Among 16 crystals that contain tantalum, the one with a shear modulus of 261.61 GPa, within 6.00 GPa, was sought. The shear modulus was calculated for one candidate at a time with r2SCAN in the unnamed plane-wave code. Earlier calculations have provided the formation energy for each candidate. These values are given below.

\begin{tabular}{lr}
\hline
candidate & formation energy (eV/atom) \\
\hline
HfTaNb2C4 (I-4m2) & -0.8295 \\
TaN (WC type) & -1.3331 \\
Zr2TaC2N (P-3m1) & -1.3103 \\
TaAl3 (I4/mmm) & -0.3711 \\
Ta2WN3 (R32) & -0.9536 \\
TaVW2 (P4/mmm) & -0.0333 \\
ZrTaC2 (P-3m1) & -0.9080 \\
Ta2AsP (P-6m2) & -0.8272 \\
TaAlPt2 (P4/mmm) & -0.8423 \\
Hf2TaNbC4 (P4/mmm) & -0.9409 \\
TaAlCo2 (P4/mmm) & -0.2965 \\
TaWGe (I4mm) & 0.0657 \\
Ta2RuW (P4/mmm) & -0.3241 \\
TiTaRuW (F-43m) & -0.1185 \\
Ta2Mo3 (R-3m) & -0.1847 \\
TaRhRu2 (P4/mmm) & -0.3554 \\
\hline
\end{tabular}

In the search, use was made of the tendency, seen in earlier results for crystals that contain tantalum, of a higher formation energy to go mostly with a lower shear modulus.

First, TaRhRu2 was calculated, yielding a shear modulus of 146.58 GPa. A crystal with a lower formation energy was needed after this low value, and TaN, at -1.3331 eV/atom, was calculated, giving 258.74 GPa. The result matches the target of 261.61 GPa, and the search among the crystals was ended.